Searching over biaxial strain in its plane for a target mean nearest-neighbour distance in HfSe2 (single layer)

Our question: at what biaxial strain in its plane does the mean nearest-neighbour distance of HfSe2 (single layer) reach 2.686 Å, within 0.002 Å? We answer it with PBEsol calculations in ABINIT 10.8.3. The answer must come from the settings we can actually run. Those are 0, +1, +2 and +4 %, and only those.

Run one, at 0 %, gives 2.655 Å.

So far the value is too low. Since stretching a crystal usually moves its atoms apart, the search moves to +1 %. That run gives 2.663 Å.

From a straight line through the last two results, we expect the target near +3.9 %. The nearest setting on offer is +4 %. There we get 2.686 Å.

The result lies within the tolerance. The search is over after three runs.